### Matching a required lattice parameter a within a set of crystals with the fluorite structure

This entry documents a search among 11 crystals with the fluorite structure for a lattice parameter a of 5.50 Å (tolerance 0.05 Å), evaluating candidates individually with revTPSS in VASP. The candidates and their known mean atomic mass are as follows.

| candidate | mean atomic mass (u) |
|---|---|
| CaBr2 | 66.63 |
| RuSi2 | 52.41 |
| TaAl2 | 78.30 |
| CaF2 | 26.02 |
| NiSi2 | 38.29 |
| CaCl2 | 36.99 |
| CaH2 | 14.03 |
| CdF2 | 50.14 |
| BaF2 | 58.44 |
| NbAl2 | 48.96 |
| MgF2 | 20.77 |

In earlier results for crystals with the fluorite structure, the lattice parameter a was mostly larger when the mean atomic mass was higher. This tendency is used to select among the candidates.

Calculated first, CaCl2 has a lattice parameter a of 6.73 Å. The value is above the target. Next comes a crystal with a lower mean atomic mass: CaH2, at 14.03 u. Its result is 5.42 Å. The straight line through the two most recent results reaches the target at a mean atomic mass of about 15.43 u. MgF2, whose mean atomic mass of 20.77 u is nearest, yields 4.94 Å. MgF2 moved the result away from the target, showing that the mean atomic mass is not all that matters. Since the result is below target, CaF2 is chosen for its higher mean atomic mass of 26.02 u. It gives 5.47 Å. The search therefore ends with this crystal, having required four runs in total.